Target: a mean nearest-neighbour distance of 2.716 Å for HgI (I4/mmm), within 0.001 Å. The biaxial strain in the (001) plane is varied, and each run is calculated with r2SCAN+D3(BJ) in VASP 6.6.1. Calculations are available only at -3, -2, -1 and 0 %.

The run at 0 % comes first and gives 2.696 Å. With the value of the first run too low at the extreme setting, the search can proceed in one direction only. It continues with −1 %, giving 2.702 Å.

A straight line through the two latest results meets the target near −3.3 %, so −3 % is run next. It gives 2.716 Å. The result is within tolerance, which ends the search after three runs.

The runs described above are collected below in the order performed.

| strain (%) | mean nearest-neighbour distance (Å) |
|---|---|
| 0 | 2.696 |
| −1 | 2.702 |
| −3 | 2.716 |